## Target surface energy of B3P2N (Imm2): scan over thickness of a film with (100) faces

The task was to find the thickness of a film with (100) faces at which the surface energy of B3P2N (Imm2) reached 1.52 J/m², within 0.02 J/m². This was answered with calculations using r2SCAN in VASP. Runs were limited to 4.5, 6, 7.5 and 9 Å, and the answer was sought among these settings only.

At 9 Å, the first calculation gave 1.14 J/m². The opening run sat at one end of the range of settings, and its result was too low. That left settings on one side only, and the run at 6 Å that followed gave 1.24 J/m².

The change was in the right direction but too small, so we went on to 4.5 Å and obtained 1.53 J/m². This met the requirement, and no further runs were made.